## A search of crystals of four elements by minimum direct gap

Among 10 crystals of four elements, I searched for one with a minimum direct gap of 1.3 eV, within 0.1 eV. The calculations used PBEsol in VASP, one candidate per run. Here is the mean nearest-neighbour distance of each candidate, taken from earlier calculations.

```
candidate     structure  mean nearest-neighbour distance (Å)
ScGa2In3P6           Cm                                 2.43
BaCuSeF          P4/nmm                                 2.55
GaAg2BiO4         P-3m1                                 2.09
Sc2Al3In3O12         R3                                 1.96
AuAsP2O7             C2                                 1.64
La2YTaO7           Cmmm                                 2.14
Ti4PdPt3Sn4       P-43m                                 2.65
AlGa2In3N6           Cm                                 1.99
YGa2InO6            R32                                 2.00
MgPb4Te3Se2       I-4m2                                 2.93
```

Earlier results for crystals of four elements show that those with a larger mean nearest-neighbour distance mostly have a smaller minimum direct gap. I used that to choose among the candidates.

YGa2InO6 came first. Its minimum direct gap is 2.0 eV. Too high, so I picked La2YTaO7, whose mean nearest-neighbour distance is larger at 2.14 Å. Its result is 3.3 eV. With La2YTaO7, the rule of thumb failed. Other factors besides mean nearest-neighbour distance matter here. With the result too high, Ti4PdPt3Sn4 is chosen for its larger mean nearest-neighbour distance of 2.65 Å. It returns 0.8 eV. From the last two runs, a linear estimate gives a mean nearest-neighbour distance of roughly 2.55 Å. BaCuSeF has 2.55 Å, the nearest of those left. The result is 1.3 eV. So this is the crystal that meets 1.3 eV.